Target: an in-plane stress of -1.42 GPa for Ge2CSO (Cc), within 0.10 GPa. The setting varied is biaxial strain in the (001) plane, and the in-plane stress is calculated with MACE-MPA-0 using MACE 0.3.16. Only the following settings can be checked: -1.5, -0.75, +0.75 and +1.5 %.

Starting at +0.75 % yields 0.67 GPa. Current result: too high. It is known that more stretching needs more tensile stress. That points to -1.5 %, which gives -1.48 GPa. That is within tolerance of the target, so the search stops here. Between the runs, interpolation puts exactly -1.42 GPa at about -1.437 %.